At which pressure does the minimum direct gap of Si2CO6 (C2) come to 8.422 eV, within 0.030 eV? We answer this with calculations using HSE06@PBE in GPAW. Before these calculations, the structures were relaxed with a different method, PBEsol. Calculations were possible only at 0, 2.5, 5 and 10 GPa.

Our first run is at 10 GPa, and it comes out at 9.009 eV. Because the starting setting was already at the edge of the range, a result that is too high leaves the search with only one direction to move in. Trying 2.5 GPa next gives 8.576 eV. From the last two runs, a linear estimate gives about -0.2 GPa. We take the nearest available setting, 0 GPa, and obtain 8.415 eV. With this result inside the tolerance, we can stop the search.